We ask at which biaxial strain in the (0001) plane the density of Mo2TeSe3 (P3m1) reaches 7.448 g/cm³, within 0.010 g/cm³. PBE+D3(BJ) calculations in VASP 6.6.1 answer this. Calculations are available only at -1, -0.5, 0, +0.5 and +1 %.

We start at +0.5 %. This gives 7.358 g/cm³. So far the value is too low. The next setting is 0 %, chosen because stretching a crystal usually lowers its density. It gives 7.417 g/cm³. This moves toward the target but falls short. At -0.5 %, further on, the result is 7.475 g/cm³. Results for -0.5 % and 0 % enclose the target of 7.448 g/cm³. These settings are neighbours, and both miss the tolerance. The best result is 7.475 g/cm³, for -0.5 %. Interpolating linearly gives an estimate of about -0.27 %.

The table below lists all runs in the order in which they were made.

```
strain (%)  density (g/cm³)
0.5                   7.358
0                     7.417
-0.5                  7.475
```